**Ni3Pt2Si3Ge2 (P3m1): the pressure that gives a chosen lattice parameter c**

Search over pressure for Ni3Pt2Si3Ge2 (P3m1). Target lattice parameter c: 12.8520 Å within 0.0060 Å. Each run is an r2SCAN calculation in VASP. The available settings are 0, 3, 6 and 12 GPa. No others can be run.

First setting 0 GPa. The value comes out as 12.8863 Å. The result is too high. From physics, pressure usually shortens the lattice parameters. That points to 6 GPa as the next setting. 6 GPa gives 12.8234 Å. The last two points on a straight line give about 3.3 GPa for the target. The run goes to 3 GPa, the nearest option, and gives 12.8550 Å. The target was 12.8520 Å. This result is within the tolerance. No further runs are needed.

Below is the full list of runs, kept in the order they were made.

\begin{tabular}{lr}
\hline
pressure (GPa) & c (Å) \\
\hline
0 & 12.8863 \\
6 & 12.8234 \\
3 & 12.8550 \\
\hline
\end{tabular}